Goal: find among 11 crystals of space group P-4m2 that contain sulfur one with a bulk modulus of 70.58 GPa within 1.00 GPa. Candidates are calculated one after another using PBEsol in Quantum ESPRESSO. The following table gives the formation energy of each candidate. All values come from earlier calculations.

| candidate | formation energy (eV/atom) |
|---|---|
| CdZnS2 | -0.7103 |
| Cd2SeS | -0.5861 |
| Be2SeS | -0.9447 |
| Zn2SeS | -0.7350 |
| ZnCd2HgS4 | -0.5487 |
| MgHgS2 | -0.7941 |
| ZnBeS2 | -0.9406 |
| Hg4Se3S | -0.1859 |
| Hg2SeS | -0.1821 |
| CdHgS2 | -0.4006 |
| Cd2TeS | -0.4596 |

Known trend for crystals of space group P-4m2 that contain sulfur: as formation energy rises, bulk modulus mostly falls. The choice of candidates follows this.

Hg2SeS is calculated first. It gives 55.76 GPa.

The result is below the target. Cd2TeS has a lower formation energy (-0.4596 eV/atom) and is tried next. It gives 49.99 GPa.

Cd2TeS went the wrong way. So the formation energy alone does not decide the result. The search continues. As the result falls short of the target, the search moves to a lower formation energy. The next candidate, ZnBeS2 (-0.9406 eV/atom), yields 88.20 GPa.

Drawing a straight line through the last two results gives a formation energy of about -0.7188 eV/atom. CdZnS2, at -0.7103 eV/atom, is the nearest candidate left. Its result is 70.03 GPa.

The target was 70.58 GPa. This crystal meets it. No further candidates are needed.